The question addressed here is which share of In replaced by Al yields a band gap of 0.90 eV for InN (zinc blende), within 0.10 eV. It is answered by LDA calculations in ABINIT 10.8.3. The geometries were not relaxed in these calculations but had been optimized earlier with PBEsol. Runs are possible at 0, 25, 50, 75 and 100 % only, and no other settings were considered.

Starting at 25 %, the calculation yields 0.56 eV. With the value too low and the direction of change not yet known, a second setting, 75 %, is tried. This gives 2.56 eV. A setting between 25 % and 75 % is required, since the target lies between their results. At 50 %, 1.19 eV is obtained. The target of 0.90 eV lies between the results for 25 % and 50 %, which are neighbouring settings, but neither result is within the tolerance. The closest is 50 %, with 1.19 eV. Linear interpolation between the two results reaches the target at about 38 %.